Among 12 crystals that contain titanium, the crystal with a density of states near the Fermi level of 0.68 states/eV per atom, within 0.03 states/eV per atom, was searched for by calculating candidates individually with PW91 in VASP 6.6.1. For reference, the previously calculated mean nearest-neighbour distance of each candidate is given in the table.

```
candidate           mean nearest-neighbour distance (Å)
HfTi3Si2Ge2 (Pm)                                 2.5684
HfTiMoN3 (P3m1)                                  2.1751
TiN (rock salt)                                  2.1249
TiTaSi2Ge2 (F222)                                2.5932
Ti3Zn (Cu3Au type)                               2.8364
TiWC (I-4m2)                                     2.0586
TiAl (P-3m1)                                     2.7934
TiAg (P-3m1)                                     2.8396
TiAlCo2 (P4/mmm)                                 2.5234
Ti2VSi5Ge (I4mm)                                 2.6298
TiNb2Re (P2/m)                                   2.7239
NaTiO3 (P4mm)                                    1.9795
```

The selection relied on a trend seen in earlier results for crystals that contain titanium, in which a larger mean nearest-neighbour distance usually accompanies a higher density of states near the Fermi level. HfTiMoN3 was calculated first, with a density of states near the Fermi level of 0.52 states/eV per atom. With the result below the target, the search moved to HfTi3Si2Ge2, whose mean nearest-neighbour distance is larger at 2.5684 Å, and obtained 0.31 states/eV per atom. Against expectation, HfTi3Si2Ge2 took the value further from the target. The mean nearest-neighbour distance therefore does not determine the outcome on its own, and the search proceeded. Since the value was too low, TiAg was calculated next, its mean nearest-neighbour distance of 2.8396 Å being larger. The result was 0.90 states/eV per atom. Fitting a straight line to the last two results suggests a mean nearest-neighbour distance of roughly 2.7385 Å. TiNb2Re, at 2.7239 Å, is the closest of the candidates left and gave 1.06 states/eV per atom. The result for TiNb2Re moved away from the target, contrary to the rule of thumb, which indicates that the mean nearest-neighbour distance is not the only factor. The search was nevertheless continued. With the result above the target, the search moved to TiTaSi2Ge2, whose mean nearest-neighbour distance is smaller at 2.5932 Å, and obtained 0.31 states/eV per atom. Linear estimation from the two most recent results points to a mean nearest-neighbour distance of about 2.6577 Å. Among the remaining crystals, Ti2VSi5Ge, with 2.6298 Å, is closest and gave 0.69 states/eV per atom. As the value lies within the tolerance, this is the crystal sought, found after six runs.